### Finding a crystal with a target transverse speed of sound among crystals of space group I4/mmm

Candidate by candidate, r2SCAN calculations in VASP test 13 crystals of space group I4/mmm for a transverse speed of sound within 0.100 km/s of 2.843 km/s. We already know the mean atomic mass for all candidates. Here are the values.

```
candidate  mean atomic mass (u)
Cr2Al                     43.66
Ag2Te                    114.45
K5Ca2P3                   36.86
WSi2                      80.00
NbAl5Ni2                  43.15
CrSi2                     36.06
Cu5Ag3                    80.17
Ca4P2O                    34.04
V2Ga                      57.20
Sc2GaN3                   33.61
V2Sn                      73.53
VCo2Si2                   45.00
NbAl5Pt2                  77.25
```

The search draws on a trend in earlier results for crystals of space group I4/mmm. Those with a higher mean atomic mass mostly show a lower transverse speed of sound. First up is Ca4P2O, yielding 4.312 km/s. Too high. We turn to V2Ga, whose mean atomic mass is higher at 57.20 u, and obtain 3.648 km/s. On a straight line, the target sits at a mean atomic mass around 85.28 u. We pick Cu5Ag3, whose mean atomic mass of 80.17 u comes closest, and obtain 2.140 km/s. The last two results, joined by a straight line, suggest a mean atomic mass of about 69.46 u. Among those left, V2Sn (73.53 u) fits best. Its result is 3.153 km/s. A linear estimate places the target at a mean atomic mass of about 75.56 u. The candidate nearest to that is NbAl5Pt2, at 77.25 u, and it gives 2.921 km/s. NbAl5Pt2 meets the target with 2.921 km/s, after five runs.